This search seeks the strain along [0001] under uniaxial stress for which the density of BaMg2Bi2 (P-3m1) equals 6.096 g/cm³ within 0.006 g/cm³. All runs are LDA calculations in VASP 6.6.1. Only the settings -1.2, 0, +1.2 and +2.4 % are available for calculation.

At 0 %, the first run yields 6.169 g/cm³. The last result was too high. The relevant physical fact is that stretching a crystal usually lowers its density. Accordingly, +1.2 % was chosen next. This run gave 6.131 g/cm³.

A linear estimate from the last two runs places the target near +2.3 %. The run at +2.4 %, the nearest available setting, gives 6.092 g/cm³. The deviation from 6.096 g/cm³ is within the tolerance. In total, the search took three runs.